The target for Zr2HfTi2N5 (C2/m) is a volume per atom of 11.387 Å³, within 0.030 Å³. The setting to find is the biaxial strain in the (001) plane, and SevenNet-0 calculations in SevenNet are used for it. Calculations can be done at -1, 0, +1 and +2 % and at no other setting.

The first run, at +1 %, gives 11.334 Å³.

The value so far is too low. Since stretching a crystal usually gives it more volume, the next setting to try is +2 %. It gives 11.459 Å³.

The search ends without a match. The target of 11.387 Å³ falls between the results for +1 % and +2 %, two neighbouring settings, and neither result is close enough. +1 % comes nearest with 11.334 Å³. Interpolating linearly puts the target at about +1.4 %.